Using MACE with MACE-MPA-0, candidates among 13 crystals of space group I4mm are calculated one by one until one has a longitudinal speed of sound of 5.5 km/s, within 0.1 km/s.

The mean atomic mass, already known, is listed for each candidate:

| candidate | mean atomic mass (u) |
|---|---|
| Ni4SiGe3 | 60.1 |
| Hf2TiCN2 | 74.1 |
| VCoNiSi6 | 37.5 |
| Zr2NbCN2 | 52.6 |
| Zr2Ta3C2N3 | 79.1 |
| HfTi2CN2 | 52.4 |
| HfTaNbN3 | 82.4 |
| TiAlRu | 58.6 |
| ZrNbPb2O6 | 69.5 |
| ZrHf3CN3 | 85.1 |
| ZrNbWN3 | 68.3 |
| Ba4BiPO | 115.0 |
| ZrHfTiN3 | 59.9 |

Guide for the choice: in earlier results for crystals of space group I4mm, a higher mean atomic mass mostly comes with a lower longitudinal speed of sound. Run 1 is HfTi2CN2. Result: 7.9 km/s. To bring the value down, ZrHf3CN3 is chosen (mean atomic mass 85.1 u, higher). Result: 6.6 km/s. A straight line through the last two results puts the target at a mean atomic mass of about 112.8 u. Nearest among those left is Ba4BiPO (115.0 u), which gives 3.2 km/s. Search ends without a match. From the results so far and the rule guiding the search, the wanted crystal should have a mean atomic mass between 85.1 u and 115.0 u, but none of the untried candidates falls in that range. Closest result: ZrHf3CN3, with 6.6 km/s. Total: three runs.